## Choosing the pressure that gives Si13Ge (Cm) a target lattice parameter b

We search for the pressure that gives Si13Ge (Cm) a lattice parameter b of 3.858 Å within 0.001 Å. The lattice parameter b is calculated with r2SCAN in VASP. Only the settings 0, 0.5, 1 and 1.5 GPa are available for calculation.

The search starts at 0.5 GPa, which gives 3.852 Å. The search has so far given a value that is too low. We used the fact that pressure usually shortens the lattice parameters to choose the next setting. That setting is 0 GPa. The result is 3.858 Å. This is within the tolerance. The search is complete.